Here the task is to find the strain along [100] under uniaxial stress that brings the mean nearest-neighbour distance of CrI2 (P2_1) to 2.710 Å, with a tolerance of 0.001 Å. The runs are done with PBE+D3(BJ) in GPAW 26.7.0. My calculations are limited to the following settings: -3, -2, -1 and 0 %.

My first calculation is at 0 %. It gives 2.726 Å. So far the result is too high, and I know that stretching a crystal usually moves its atoms apart. That points me to −1 %. It gives 2.721 Å. If the value changed linearly, the target would be reached at about −3.2 %. The closest available setting is −3 %. It gives 2.710 Å. That meets the target 2.710 Å within the tolerance, and I stop.